## Target substitution energy search across platinum-doped crystals

Task: among 12 platinum-doped crystals, locate one whose substitution energy lies within 0.10 eV of −0.60 eV. Each candidate gets its own r2SCAN calculation in VASP.

Earlier calculations supply the distance to the site's neighbours of the candidates. They appear in the following table.

```json
[
  {"candidate": "Ag3Au", "crystal structure": "Cu3Au type", "defect": "Pt-doped, cell of 32 atoms", "mean distance to neighbours (Å)": 2.88},
  {"candidate": "ZrO2", "crystal structure": "P2_1/c", "defect": "Pt-doped, cell of 24 atoms", "mean distance to neighbours (Å)": 2.17},
  {"candidate": "IrO2", "crystal structure": "rutile", "defect": "Pt-doped, cell of 24 atoms", "mean distance to neighbours (Å)": 2.01},
  {"candidate": "HfPd2", "crystal structure": "I4/mmm", "defect": "Pt-doped, cell of 27 atoms", "mean distance to neighbours (Å)": 2.83},
  {"candidate": "TlBiSeS", "crystal structure": "R3m", "defect": "Pt-doped, cell of 28 atoms", "mean distance to neighbours (Å)": 2.80},
  {"candidate": "HfNi2Si2", "crystal structure": "I4/mmm", "defect": "Pt-doped, cell of 25 atoms", "mean distance to neighbours (Å)": 2.36},
  {"candidate": "LaIrSi3", "crystal structure": "I4mm", "defect": "Pt-doped, cell of 25 atoms", "mean distance to neighbours (Å)": 2.44},
  {"candidate": "Nb", "crystal structure": "bcc", "defect": "Pt-doped, cell of 32 atoms", "mean distance to neighbours (Å)": 2.85},
  {"candidate": "Ta2Si", "crystal structure": "I4/mcm", "defect": "Pt-doped, cell of 24 atoms", "mean distance to neighbours (Å)": 2.65},
  {"candidate": "Ta2Ni", "crystal structure": "I4/mcm", "defect": "Pt-doped, cell of 24 atoms", "mean distance to neighbours (Å)": 2.66},
  {"candidate": "IrRu", "crystal structure": "R-3m", "defect": "Pt-doped, cell of 32 atoms", "mean distance to neighbours (Å)": 2.73},
  {"candidate": "Ta3Au", "crystal structure": "Pm-3n", "defect": "Pt-doped, cell of 32 atoms", "mean distance to neighbours (Å)": 2.89}
]
```

The choice follows a trend from earlier results: in platinum-doped crystals, the distance to the site's neighbours and substitution energy mostly move in opposite directions, so a larger distance to the site's neighbours points to a lower substitution energy.

Starting candidate Pt-doped IrO2. Result: 1.07 eV. Above target, so a larger distance to the site's neighbours is next: Pt-doped ZrO2 (2.17 Å) gives 10.48 eV. Pt-doped ZrO2 goes the wrong way despite its distance to the site's neighbours. The distance to the site's neighbours alone does not decide the outcome, and the search goes on. Since the value is too high, we try Pt-doped Ta3Au, which has a larger distance to the site's neighbours (2.89 Å). Result: −1.61 eV. A straight line through the last two results puts the target at a distance to the site's neighbours of about 2.83 Å. Of the candidates left, Pt-doped HfPd2 comes nearest (2.83 Å) and gives −0.62 eV. That settles it. This crystal is the one sought, found after four runs.